The question here is which of 10 crystals of three elements has a maximum zone-centre phonon frequency without LO shift of 723.6 cm⁻¹, within 20.0 cm⁻¹. The maximum zone-centre phonon frequency without LO shift is calculated for one candidate at a time with PET-MAD-S 1.6 in UPET.

For all candidates, the known mean atomic mass is given in the following table.

| candidate | structure | mean atomic mass (u) |
|---|---|---|
| Zr2Si3Ge5 | R3m | 62.99 |
| SnPb6Te7 | R-3m | 161.08 |
| Al4CuW | I4/mmm | 59.22 |
| NaHfAl4 | Pm | 51.57 |
| CsNaCl2 | Cmcm | 56.70 |
| Si5SnC6 | P3m1 | 27.60 |
| Cs3RbF4 | Im-3m | 70.02 |
| YSc4N5 | Immm | 33.88 |
| NaBrF2 | R-3m | 35.22 |
| Cd5Hg3Te8 | Cm | 136.54 |

The choice of the next candidate draws on earlier results for crystals of three elements: there, a higher mean atomic mass mostly accompanies a lower maximum zone-centre phonon frequency without LO shift.

With Cd5Hg3Te8 as the first candidate, the result is 151.4 cm⁻¹.

With the value too low, NaBrF2 follows, having a lower mean atomic mass of 35.22 u. It gives 496.7 cm⁻¹.

Since the value is too low, a crystal with a lower mean atomic mass is chosen next. This is Si5SnC6, with 27.60 u, and it gives 924.1 cm⁻¹.

To bring the value down, the next candidate is YSc4N5, whose mean atomic mass is higher at 33.88 u. The result is 642.6 cm⁻¹.

Taken together, the four runs narrow the expected mean atomic mass of the wanted crystal to the range between 27.60 u and 33.88 u, with 723.6 cm⁻¹ as the aim. None of the candidates not yet tried lies in that range, so the search stops here. The closest value obtained was 642.6 cm⁻¹, for YSc4N5.